**Finding the thickness of a film with (11-20) faces at which ZnCdSeS (R3m) reaches a target minimum direct gap**

We determine at what thickness of a film with (11-20) faces the minimum direct gap of ZnCdSeS (R3m) comes to 2.13 eV within a tolerance of 0.03 eV. The calculations are carried out with r2SCAN in VASP 6.6.1. Within the present set of calculations, the setting can take only the values 4, 6, 8 and 10 Å, and values in between are not accessible.

Starting at 10 Å, we obtain 1.97 eV. With the first run placed at the outermost setting and its result below the target, every remaining candidate lies on one side. The next step is 8 Å, and it gives 2.15 eV. This lies within the tolerance around the target of 2.13 eV, so the search ends here after two runs.